Finding the biaxial strain in the (001) plane that gives HfSiO4 (I4_1/amd) a chosen band gap

Using the unnamed code with r2SCAN, we search for the biaxial strain in the (001) plane at which HfSiO4 (I4_1/amd) reaches a band gap of 6.113 eV, within 0.020 eV. Calculations are available only at the following settings: -3, -1.5, 0, +1.5 and +3 %.

The search begins at 0 %, where the result is 5.996 eV. This lies below the target. To learn which way the value moves, we add a run at -3 %, and it gives 6.195 eV. A straight line through the last two runs reaches the target at about -1.8 %. The nearest available setting is -1.5 %, which gives 6.119 eV. This is within the tolerance of the target, so the search ends here.